Matching a target maximum zone-centre phonon frequency without LO shift within a set of crystals that contain gallium

This page tracks a search through 12 crystals that contain gallium for a maximum zone-centre phonon frequency without LO shift of 358.1 cm⁻¹ within 20.0 cm⁻¹, with each candidate calculated separately in SevenNet at the SevenNet-0 level. We start from the volume per atom of each candidate, which earlier calculations provide, as shown in the following table.

| candidate | volume per atom (Å³) |
|---|---|
| AlGa3InN5 (Imm2) | 12.282 |
| Al2GaSb2As (P3m1) | 27.750 |
| K2GaAuI6 (P4/mmm) | 39.561 |
| GaIn2P3 (Imm2) | 24.430 |
| Ga2In2SbP3 (Pm) | 25.338 |
| MgGaInO4 (R3m) | 12.047 |
| YAlGa2O6 (Cm) | 11.965 |
| GaIn2Sb3 (Imm2) | 34.322 |
| Ga2Cd3SnO8 (Cm) | 13.294 |
| Al2Ga5SbAs6 (R3m) | 24.601 |
| AlGa2BiO6 (Cm) | 12.380 |
| KGaSO (Pmm2) | 21.216 |

The choice is guided by a pattern seen in earlier results for crystals that contain gallium: a larger volume per atom mostly comes with a lower maximum zone-centre phonon frequency without LO shift. For GaIn2Sb3, the first candidate, the calculation yields 169.9 cm⁻¹. Below target. The next choice is Al2GaSb2As, with a smaller volume per atom of 27.750 Å³. Its result is 314.6 cm⁻¹. Drawing a straight line through the two latest results suggests a volume per atom of roughly 25.774 Å³. The closest remaining crystal is Ga2In2SbP3, at 25.338 Å³, which yields 322.6 cm⁻¹. Fitting a straight line through the two most recent results gives a volume per atom of about 14.635 Å³, and the nearest remaining candidate, Ga2Cd3SnO8 at 13.294 Å³, yields 716.5 cm⁻¹. From a straight line through the previous two points, the target should correspond to a volume per atom near 24.253 Å³. GaIn2P3, with 24.430 Å³, is the closest candidate left and comes out at 349.4 cm⁻¹. This crystal meets the tolerance, and the search closes after five runs.